## Ti2SiGe (Pmmm): determination of the biaxial strain in the (001) plane that yields a target volume per atom

For Ti2SiGe (Pmmm), the biaxial strain in the (001) plane is varied until the volume per atom comes within 0.040 Å³ of 15.071 Å³, with each setting calculated in UPET at the PET-MAD-S 1.6 level. Calculations can be performed only at -3, -1.5, 0, +1.5 and +3 %.

The first run is made at 0 % and gives 15.164 Å³. The value obtained so far is too high. Since stretching a crystal usually gives it more volume, the next run is made with -1.5 %, which gives 14.950 Å³. The search ends without a match. Between -1.5 % and 0 %, which are neighbours among the available settings, the target of 15.071 Å³ is crossed, yet both results fall outside the tolerance. 0 % comes closest, giving 15.164 Å³. Linear interpolation places the target at about -0.7 %.